Band gap as a criterion for choosing among crystals that contain silver

Among 11 crystals that contain silver, one is sought whose band gap equals 1.406 eV to within 0.100 eV. Candidates are calculated in turn with r2SCAN, using GPAW. All structures used here were first relaxed with PBE. Known in advance for all candidates is the mean atomic mass, as listed here:

\begin{tabular}{lr}
\hline
candidate & mean atomic mass (u) \\
\hline
Ag3Au (Cu3Au type) & 130 \\
Ni2AgSn (F-43m) & 86 \\
K3CrAgSeO8 (P3m1) & 35 \\
LiTa2AgO6 (R3) & 57 \\
LaAgTeO (P3m1) & 98 \\
NaLi2AgS2 (P-4m2) & 35 \\
TaAgO3 (R3c) & 67 \\
AgPTe3 (C2/m) & 104 \\
HfAg4S4 (I-42m) & 82 \\
Al2CuAgS4 (I-4) & 44 \\
AgBiSe2 (R-3m) & 119 \\
\hline
\end{tabular}

The selection is guided by a trend found earlier for crystals that contain silver: those with a higher mean atomic mass tend to have a smaller band gap.

AgPTe3 is calculated first and gives 0.000 eV. Being too low, this result points to a crystal with a lower mean atomic mass. The choice falls on TaAgO3 (67 u), which yields 2.248 eV. A straight line through the last two results places the target at a mean atomic mass of about 81 u. Of the remaining candidates, HfAg4S4 comes nearest (82 u), and it gives 1.424 eV. Since this result is within the tolerance, the crystal in question is the one looked for.